To find a crystal among 10 crystals of three elements whose minimum direct gap is 1.32 eV, within 0.09 eV, we run PBE+D3 calculations in GPAW for one candidate at a time. All structures were first relaxed with PBE and then used as they were.

The following table gives the known mean atomic mass for every candidate.

| candidate | mean atomic mass (u) |
|---|---|
| GeSnC14 (P-4m2) | 22 |
| BAsO4 (I-4) | 25 |
| Ba3BiN (P6_3/mmc) | 127 |
| MgSn3O4 (Cm) | 56 |
| Si3SnO8 (P2/m) | 28 |
| BaSeS (Cc) | 83 |
| MgZn3O4 (Pm) | 36 |
| GaInN2 (R-3m) | 53 |
| Hg3Cl2O2 (P2_1/c) | 101 |
| SnC2O6 (C222) | 27 |

Earlier results for crystals of three elements show that those with a higher mean atomic mass mostly have a smaller minimum direct gap. This guides the choice of the next candidate. We begin with BAsO4, which gives 5.04 eV. Since the result is too high, we move to Ba3BiN, whose mean atomic mass of 127 u is higher. Its result is 0.71 eV. Following a straight line through the previous two results leads to a mean atomic mass of about 113 u, so the next candidate is Hg3Cl2O2, at 101 u. It gives 0.42 eV. Contrary to the rule of thumb, Hg3Cl2O2 takes us further from the target. The mean atomic mass alone does not decide the outcome. Being below the target, this points to a lower mean atomic mass, so we try MgSn3O4 at 56 u. It yields 1.30 eV. This is the crystal that was sought, so the search ends here.